Screening crystals of space group Cmc2_1 for a target formation energy

The task is to identify, among 9 crystals of space group Cmc2_1, a crystal whose formation energy equals -0.72 eV/atom within 0.05 eV/atom. Calculations are performed with PBEsol in SIESTA for one candidate at a time.

Already available for every candidate is the mean atomic mass, listed in the following table.

```json
[
  {"candidate": "MgGeO2", "mean atomic mass (u)": 32},
  {"candidate": "Na2Se3", "mean atomic mass (u)": 57},
  {"candidate": "YGa2N3", "mean atomic mass (u)": 45},
  {"candidate": "TaAlO4", "mean atomic mass (u)": 45},
  {"candidate": "Mg3Se2S", "mean atomic mass (u)": 44},
  {"candidate": "Li2La2Si2Sn", "mean atomic mass (u)": 67},
  {"candidate": "Li2La2Si2Pb", "mean atomic mass (u)": 79},
  {"candidate": "GePbO2", "mean atomic mass (u)": 78},
  {"candidate": "Mg2ZnSe2S", "mean atomic mass (u)": 51}
]
```

Among crystals of space group Cmc2_1, a higher mean atomic mass has in earlier results mostly gone together with a higher formation energy. The search uses this to decide which candidate to try.

The first candidate is Mg2ZnSe2S, for which the formation energy comes out as -1.09 eV/atom.

This is too low, so the next candidate should have a higher mean atomic mass. We choose Na2Se3, whose mean atomic mass is 57 u, and obtain -0.69 eV/atom.

This lies within the tolerance around the target of -0.72 eV/atom, so this crystal is the one sought, found after two runs.